Finding the right strain along [001] under uniaxial stress for a chosen density in W3MoO12 (I4mm)

At which strain along [001] under uniaxial stress does the density of W3MoO12 (I4mm) reach 6.052 g/cm³, within 0.005 g/cm³? Calculations with PET-OMat-S in UPET can answer this. Runs were possible at a fixed set of settings only. These were -0.8, 0, +0.8 and +1.6 %.

A first calculation at 0 % gives 6.083 g/cm³. The search tries +1.6 % next and gets 6.021 g/cm³. The reason for this choice is simple. The value was too high, and stretching a crystal usually lowers its density. A linear estimate from the last two results points to about +0.80 %. We run the closest setting, +0.8 %, and get 6.053 g/cm³. That is within the tolerance, and the search ends.